# Screening crystals of space group C2/m for a target formation energy

One candidate at a time, MACE-MPA-0 calculations in MACE give the formation energy of 11 crystals of space group C2/m, until one reaches -0.60 eV/atom within 0.10 eV/atom.

The table lists the mean nearest-neighbour distance of the candidates, taken from earlier calculations.

```
candidate   mean nearest-neighbour distance (Å)
ZrTaCo4Si4                                 2.33
Nb4V2C3                                    2.12
Zr5WN6                                     2.25
Mg5ZnO6                                    2.12
Zr7HfN8                                    2.28
Ni3Pd                                      2.51
Hf5C5O2                                    1.94
Fe3Ni2                                     2.49
Ge7TeSe6                                   2.83
ScMnAu4                                    2.84
La2Si2O7                                   1.79
```

For crystals of space group C2/m, earlier results show mean nearest-neighbour distances and formation energies rising together in most cases, and the choice of candidates follows this.

We start with Ge7TeSe6, which gives -0.20 eV/atom. Since the value exceeds the target, Ni3Pd follows, with a smaller mean nearest-neighbour distance (2.51 Å) and a result of 0.03 eV/atom. With Ni3Pd, the result moved away from the target despite its mean nearest-neighbour distance. The mean nearest-neighbour distance is thus only a partial guide, and the search proceeds. To lower the result, ZrTaCo4Si4 is chosen for its smaller mean nearest-neighbour distance of 2.33 Å. It gives -0.66 eV/atom. The result meets the target of -0.60 eV/atom within tolerance, and the search ends with this crystal after three runs.